Adjusting the biaxial strain in the (001) plane to reach a wanted in-plane stress in ZnGeN2 (Pna2_1)

The in-plane stress of ZnGeN2 (Pna2_1) depends on the biaxial strain in the (001) plane. We look for the biaxial strain in the (001) plane at which it equals -3.2 GPa, within 0.6 GPa. All runs use CHGNet 0.3.0+D3(BJ) in the chgnet package. Runs are possible only at the settings -2.4, -1.2, +1.2 and +2.4 %.

We begin at +1.2 %. The result is 3.0 GPa. We have a value that is too high. It is known that more stretching needs more tensile stress. That points the search toward -1.2 %. With -1.2 % we obtain -3.2 GPa. The value matches the target within the tolerance. The search is complete after two runs.